Finding a crystal with a chosen bulk modulus among crystals that contain boron

Which of 12 crystals that contain boron has a bulk modulus of 208.35 GPa, within 7.00 GPa? We calculate the bulk modulus for one candidate at a time, using PET-OMat-S in UPET.

We start from values found in earlier calculations. The following table gives the volume per atom for each candidate.

| candidate | volume per atom (Å³) |
|---|---|
| FeNi2OsB4 (Pm) | 8.553 |
| Fe3CoB2 (Fmm2) | 8.950 |
| ZrB2 (P6/mmm) | 10.298 |
| Al2BAsP2 (I-4m2) | 18.349 |
| AlInB10As12 (Cm) | 15.823 |
| WB (I4_1/amd) | 10.504 |
| YPd4B (P6/mmm) | 16.186 |
| CoNi2B3 (C2/m) | 7.949 |
| CoNi2B3 (Cmcm) | 7.947 |
| ScGaB2N4 (P-42m) | 9.155 |
| Ta2B (CdI2 type) | 14.566 |
| CrRuB8 (P2/m) | 7.739 |

Among crystals that contain boron, a larger volume per atom has mostly gone with a lower bulk modulus in earlier results. This helps us decide which candidate to try.

First in line is FeNi2OsB4. The calculated bulk modulus is 272.24 GPa.

Too high. To bring the value down, we move to a larger volume per atom. The next candidate is WB with 10.504 Å³, and it gives 335.48 GPa.

With WB we moved away from the target, not toward it. The volume per atom is a guide, not a rule, so the search continues. We are above the target, so the next crystal should have a larger volume per atom. YPd4B fits, with 16.186 Å³, and gives 137.35 GPa.

A linear estimate from the last two results points to a volume per atom of about 14.150 Å³. Among the remaining crystals, Ta2B is closest at 14.566 Å³, and it yields 207.35 GPa.

This is within the tolerance of the target, so this crystal is the one we were looking for.